## Selecting one of the crystals that contain cadmium by its band gap

Which of the 10 crystals that contain cadmium has a band gap within 0.1 eV of 3.5 eV? I calculated the candidates in turn with GLLB-SC, using GPAW 26.7.0. Before these calculations, the structures were relaxed with a different method, PBE.

Each candidate's mean atomic mass, which was available beforehand, is given below.

| candidate | structure | mean atomic mass (u) |
|---|---|---|
| MgCdS2 | R3m | 50.21 |
| CdPbS2 | R3m | 95.93 |
| Cd2PbSe2S | P-3m1 | 103.67 |
| Mg5Cd5Se8S2 | Cm | 68.97 |
| HgCdSe2 | C2 | 117.74 |
| CdSn2O5 | Cmcm | 53.73 |
| MgCdTeS | R3m | 74.09 |
| Zn2Cd2TeSe3 | Pmm2 | 90.01 |
| ZnCdTe2 | R3m | 108.25 |
| Cd4Te3Se | P3m1 | 113.93 |

The choice of the next candidate is guided by earlier results for crystals that contain cadmium, in which a higher mean atomic mass mostly coincided with a smaller band gap.

The calculation for Zn2Cd2TeSe3, the first candidate, gives 1.0 eV. Too low, so CdSn2O5 was next, as its mean atomic mass of 53.73 u is lower. The result was 1.9 eV. That is too low, so the next candidate should have a lower mean atomic mass: MgCdS2, at 50.21 u. It gave 3.5 eV. This is the crystal in question, and the search ends after three runs.